Among 12 crystals of space group Pmm2, which reaches a Debye temperature of 472.3 K to within 20.0 K? Calculations with UPET at the PET-OMat-S level, one crystal at a time, decide it.

Each candidate's mean nearest-neighbour distance, from earlier calculations:

| candidate | mean nearest-neighbour distance (Å) |
|---|---|
| TaNb3As2N2 | 2.407 |
| ZrWMo2Si4 | 2.530 |
| Zr2HfVN4 | 2.206 |
| MgHgTeSe | 2.701 |
| TaWSiC | 2.318 |
| YHfNbAl | 3.012 |
| Ni6MoSn | 2.523 |
| TaNbC2 | 2.273 |
| Ti2TaPt3Rh6 | 2.720 |
| NiMoSiGe | 2.547 |
| Nb7MoN8 | 2.207 |
| Ti3NbSi4 | 2.658 |

Among crystals of space group Pmm2, a larger mean nearest-neighbour distance has mostly gone with a lower Debye temperature in earlier results. The choice follows this. First up is YHfNbAl: 162.8 K. Too low. Next is Ni6MoSn, with the smaller mean nearest-neighbour distance of 2.523 Å, giving 390.0 K. From a straight line through the last two points, the mean nearest-neighbour distance should be near 2.346 Å. We choose TaWSiC, with 2.318 Å, and obtain 387.8 K. TaWSiC took the value further from the target despite its mean nearest-neighbour distance, so the rule of thumb has limits here. We continue. Since the value is too low, we pick Zr2HfVN4 with its smaller mean nearest-neighbour distance (2.206 Å) and obtain 550.8 K. The last two results, joined by a straight line, suggest a mean nearest-neighbour distance of roughly 2.260 Å. The remaining candidate nearest to it, TaNbC2 at 2.273 Å, yields 459.8 K. This lies close enough to the target of 472.3 K, which makes this crystal the answer.